Search over pressure for the target lattice parameter a of Ga4As3P (P3m1)

Runs with PW91 in GPAW determine at which pressure the lattice parameter a of Ga4As3P (P3m1) equals 3.99 Å, within 0.01 Å. Only the settings 0, 1.5, 3, 4.5 and 6 GPa are available for runs.

We start at 0 GPa and obtain 4.02 Å. Because pressure usually shortens the lattice parameters, a result that is too high points to 3 GPa as the next setting. That run gives 3.97 Å. A linear estimate from the last two runs puts the target near 1.8 GPa. We run at 1.5 GPa, the closest available setting, and obtain 3.99 Å. With the result inside the tolerance around the target of 3.99 Å, the search finishes after three runs.